The task is to pick, from 9 hydrogen interstitials in crystals that contain tellurium, a crystal whose defect formation energy is 0.787 eV, give or take 0.060 eV. Each candidate is calculated in turn with MACE-MPA-0, using MACE 0.3.16.

For each candidate, the maximum shift of a host atom is already known from earlier calculations. The table that follows lists them.

```
candidate	crystal structure	defect	max. shift of a host atom (Å)
In4Te3O3	Cm	H interstitial, cell of 31 atoms	0.52
Tl2HgSiTe4	I-42m	H interstitial, cell of 33 atoms	1.02
MgZn3Te4	P-43m	H interstitial, cell of 33 atoms	0.77
Sc2Ni2SnTe	R3m	H interstitial, cell of 25 atoms	0.11
CaPbTe2	P4/mmm	H interstitial, cell of 33 atoms	0.40
ScInTe2	R3m	H interstitial, cell of 29 atoms	0.28
LiInTe2	I-42d	H interstitial, cell of 33 atoms	0.38
ZnCdTe2	P3m1	H interstitial, cell of 37 atoms	0.69
Nb5Te4	I4/m	H interstitial, cell of 28 atoms	0.16
```

Let us use what is already known about hydrogen interstitials in crystals that contain tellurium. For these crystals, earlier results show that a larger maximum shift of a host atom mostly comes with a higher defect formation energy, and this helps us decide which candidate to try. We begin the search with the H interstitial in Sc2Ni2SnTe. The result is 0.125 eV. Since the value is too low, a crystal with a larger maximum shift of a host atom is chosen next. This is the H interstitial in CaPbTe2, with 0.40 Å, and it gives 1.163 eV. If we draw a straight line through the last two results, it reaches the target at a maximum shift of a host atom of roughly 0.29 Å. The closest remaining candidate is the H interstitial in ScInTe2 (0.28 Å), which gives 0.448 eV. A linear estimate from the last two results suggests a maximum shift of a host atom of about 0.34 Å. Among the crystals still left, the H interstitial in LiInTe2 is nearest, at 0.38 Å. Its result is 0.825 eV. This falls within the tolerance, so the search is complete after four runs, and this crystal is our answer.